Calculations with GPAW 26.7.0 at the r2SCAN+D3(BJ) level were carried out candidate by candidate to find which of 14 crystals that contain indium has a band gap of 1.1 eV within 0.1 eV. The geometries were taken from earlier relaxations performed with PBE+D3(BJ).

Each candidate's mean atomic mass, known in advance, is listed below.

| candidate | mean atomic mass (u) |
|---|---|
| InBiPCl (R3m) | 97.56 |
| In2Te3 (Imm2) | 122.49 |
| LiInBi8Te14 (P2/m) | 149.17 |
| Ga3InS4 (P3m1) | 56.53 |
| MgIn2Se4 (spinel) | 81.40 |
| AlGaIn4Se3S3 (Cm) | 74.09 |
| NaIn2CuI8 (P3m1) | 110.95 |
| GaInTe2 (Pm) | 109.94 |
| GaInO2 (R3m) | 54.14 |
| GaIn3Se3S (P3m1) | 85.39 |
| InTe (C2/m) | 121.21 |
| GaInTeSe (P-6m2) | 97.78 |
| In2IBrO2 (P4mm) | 78.07 |
| GaInTe2 (P6_3mc) | 109.94 |

For crystals that contain indium, earlier results indicate that the band gap is mostly smaller where the mean atomic mass is higher. We use this to guide the choice.

A first calculation for InTe gives 0.4 eV. With the result below the target, we turned to GaIn3Se3S, whose mean atomic mass of 85.39 u is lower, and found 0.8 eV. On a linear estimate from the two most recent results, the target corresponds to a mean atomic mass near 58.53 u. The closest remaining candidate is Ga3InS4, at 56.53 u. Its result is 1.7 eV. A linear estimate from the last two results places the target near a mean atomic mass of 75.77 u. The closest remaining candidate is AlGaIn4Se3S3, with 74.09 u. It gives 1.7 eV. Being too high, this led us to a candidate with a higher mean atomic mass, namely MgIn2Se4 (81.40 u), for which the calculation gives 1.5 eV. The search therefore concludes without finding a suitable crystal. According to the guiding rule and the values obtained so far, the mean atomic mass of the wanted crystal should lie between 81.40 u and 85.39 u, but every untried candidate lies outside this window. The nearest value, 0.8 eV, was found for GaIn3Se3S.